The search asks which of 8 crystals of three elements has a density of 8.017 g/cm³, within 0.200 g/cm³. The density is calculated with AM05 in VASP, one candidate at a time. Before any calculation of the target property, the mean atomic mass of every candidate was already available, as listed below.

| candidate | structure | mean atomic mass (u) |
|---|---|---|
| Al3CuPt | P3m1 | 67.91 |
| AlAgS2 | P3m1 | 49.74 |
| SrTaO3 | cubic perovskite | 63.31 |
| ZrWC2 | R-3m | 74.77 |
| TaAgO3 | cubic perovskite | 67.36 |
| Ta3Si5Ge | Cm | 83.99 |
| ScGaN2 | Fd-3m | 35.67 |
| BPO4 | I-4 | 17.63 |

Since earlier results for crystals of three elements show that those with a higher mean atomic mass mostly also have a higher density, the mean atomic mass served as a guide in choosing the next candidate.

Calculating TaAgO3 first yields a density of 9.035 g/cm³. To bring the value down, the search turns to SrTaO3, which has a lower mean atomic mass of 63.31 u. Its result is 8.064 g/cm³. With 8.064 g/cm³, SrTaO3 meets the target of 8.017 g/cm³ after two runs.